Finding the strain along [110] under uniaxial stress that gives ReO3 (ReO3 type) the wanted maximum zone-centre phonon frequency without LO shift

The target is a maximum zone-centre phonon frequency without LO shift of 720 cm⁻¹ for ReO3 (ReO3 type), within 2 cm⁻¹, and the setting to be found is the strain along [110] under uniaxial stress. All runs use PBEsol in the unnamed plane-wave code. Calculations can be run only at the following settings: -2.25, -1.5, -0.75 and 0 %.

A first run at 0 % gives 716 cm⁻¹. The starting setting sat at the edge of what is available, and the value it produced is too low. That leaves only settings on one side. Running -1.5 % next gives 740 cm⁻¹. The results at -1.5 % and 0 % bracket the target. A run at -0.75 %, between them, gives 728 cm⁻¹. The target of 720 cm⁻¹ falls between the results of neighbouring settings -0.75 % and 0 %. Neither of these is within the tolerance, and there is no setting in between, so the search stops here. The closer of the two is 0 %, with 716 cm⁻¹. On a straight line between the two results, 720 cm⁻¹ would be reached at about -0.25 %.